I looked for the strain along [0001] under uniaxial stress at which ZnO (wurtzite) has a maximum zone-centre phonon frequency without LO shift of 654.5 cm⁻¹, allowing 0.6 cm⁻¹ either way, and used Tersoff in LAMMPS for every run. The available settings are -1.2, 0, +1.2 and +2.4 %. No runs are possible between or beyond these values.

I started at 0 %, which gave 662.3 cm⁻¹.

The value is too high, and one run alone does not show the direction. A second run at +1.2 % gave 659.8 cm⁻¹.

The direction was right, but the step was too short, so the next run was at +2.4 %. It gave 654.4 cm⁻¹.

Since this lies within the tolerance, no further runs were needed. The search took three runs in total.

Exactly 654.5 cm⁻¹ would be reached at about +2.38 %, by interpolation between the runs.